The question here is which of 13 crystals that contain phosphorus has a transverse speed of sound of 2.568 km/s, within 0.100 km/s. The transverse speed of sound is calculated with PBE in the unnamed code, one candidate at a time.

Earlier calculations give the mean nearest-neighbour distance for every candidate, as follows:

\begin{tabular}{lrr}
\hline
candidate & structure & mean nearest-neighbour distance (Å) \\
\hline
Al2PN & P-4m2 & 2.07 \\
Ga3InAs2P2 & Fmm2 & 2.44 \\
GaInP2 & R3m & 2.43 \\
Sn4AsP3 & Pm-3m & 2.83 \\
BP & wurtzite & 1.96 \\
InP & wurtzite & 2.58 \\
In3AsP2 & P3m1 & 2.60 \\
Al2AsP & R3m & 2.41 \\
In2AsP & R3m & 2.61 \\
CaMgTi2P4 & P4/mmm & 2.61 \\
Sn2AsP & P4/mmm & 2.85 \\
Ga4SbAs2P & P-42m & 2.48 \\
Al4SbAs2P & Pmm2 & 2.46 \\
\hline
\end{tabular}

What helps here is that, for crystals that contain phosphorus, earlier results show a larger mean nearest-neighbour distance mostly going with a lower transverse speed of sound. I picked candidates on that basis.

1. The first calculation, for In3AsP2, gave 2.410 km/s.
2. Too low, so the search moved to a smaller mean nearest-neighbour distance. The next candidate, Ga4SbAs2P with 2.48 Å, gave 2.776 km/s.
3. Drawing a straight line through the last two results, the target should lie near a mean nearest-neighbour distance of 2.55 Å. The closest remaining candidate is InP (2.58 Å), which gave 2.595 km/s.

That matches the target of 2.568 km/s within the tolerance, so this is the crystal I was looking for. It took three runs to find it.